Using MACE-MPA-0+D3(BJ) in MACE 0.3.16, we look for the biaxial strain in the (001) plane that brings the mean nearest-neighbour distance of Sc3In2N5 (I4/mmm) to 2.218 Å, within 0.002 Å. Only the settings 0, +1, +2 and +3 % are available for runs.

Starting at +1 %, the result is 2.225 Å. This is above the target. With only one point, the direction is not yet clear, so we try +3 % next, which gives 2.202 Å. On a straight line through the two most recent points, the target would be met at about +1.6 %. The closest available setting, +2 %, gives 2.213 Å. The search ends without a match. +1 % and +2 % are adjacent settings whose results bracket 2.218 Å, yet both fall outside the tolerance. +2 % comes closest, giving 2.213 Å. Interpolating linearly between them puts the target at roughly +1.6 %.